**Search for the biaxial strain in the (001) plane that gives Sc2Si2O7 (C2/m) a target volume per atom**

Target: a volume per atom of 11.71 Å³ for Sc2Si2O7 (C2/m), within 0.02 Å³, reached by adjusting the biaxial strain in the (001) plane. Each run is a PBEsol calculation in VASP. Only the settings -2, -1, 0, +1 and +2 % can be used for runs.

At 0 %, the first result is 11.50 Å³.

The value so far is too low. Since stretching a crystal usually gives it more volume, +2 % was run next. It gave 11.72 Å³.

This result lies within the tolerance, so no further runs are needed. Total: two runs.

Interpolation between runs puts exactly 11.71 Å³ at about +1.91 %.